To find which of 8 crystals of space group P-6 reaches a density of states near the Fermi level of 0.780 states/eV per atom within 0.020 states/eV per atom, the candidates are calculated in turn with LDA in VASP. The following table gives the volume per atom of the candidates, as obtained in earlier calculations.

```
candidate    volume per atom (Å³)
Hf3Co3Si2Ge                13.897
Ta2WN3                     10.918
Ta3Co3Si2Ge                13.023
HfTa2N3                    11.443
Ta2RuN3                    10.907
Ti3Co3Si2Ge                12.490
Nb3Co3Si2Ge                13.078
Zr3Co3Si2Ge                14.274
```

In earlier results for crystals of space group P-6, the density of states near the Fermi level mostly rises with the volume per atom, so that a larger volume per atom goes with a higher density of states near the Fermi level. The candidates are chosen accordingly.

1. Starting with Ta2WN3, the calculated density of states near the Fermi level is 0.363 states/eV per atom.
2. Because the value is too low, the search turns to Nb3Co3Si2Ge, which has a larger volume per atom (13.078 Å³). The calculation gives 0.886 states/eV per atom.
3. By a straight line through the two latest results, the target lies near a volume per atom of 12.640 Å³. So next is Ti3Co3Si2Ge, at 12.490 Å³: 0.775 states/eV per atom.

With this result inside the tolerance, the crystal is identified, and the workflow stops after three runs.